## Finding the share of Ti replaced by Hf that gives Ti3VO8 (C2/m) the wanted lattice parameter c

I searched for the share of Ti replaced by Hf that gave Ti3VO8 (C2/m) a lattice parameter c of 4.637 Å within 0.009 Å, calculating each setting with PBEsol in Quantum ESPRESSO. Runs were possible at 0, 33.3, 66.7 and 100 % and at no other settings.

I started at 100 %, which gave 4.753 Å. The result from the first run, made at an end setting, was too high. Because no setting existed past that end, the search could only continue in one direction, and 66.7 % gave 4.708 Å.

The last two runs, joined by a straight line, pointed to about 14 %. The closest setting I could use was 0 %, and it gave 4.577 Å. From a linear estimate based on the last two runs, the target lay at about 31 %. I used 33.3 %, the nearest setting available, and got 4.634 Å. That matched the target of 4.637 Å within the tolerance, so I stopped.

Here are all the runs described above, in the order I ran them:

```
share replaced (%)  c (Å)
100                 4.753
66.7                4.708
0                   4.577
33.3                4.634
```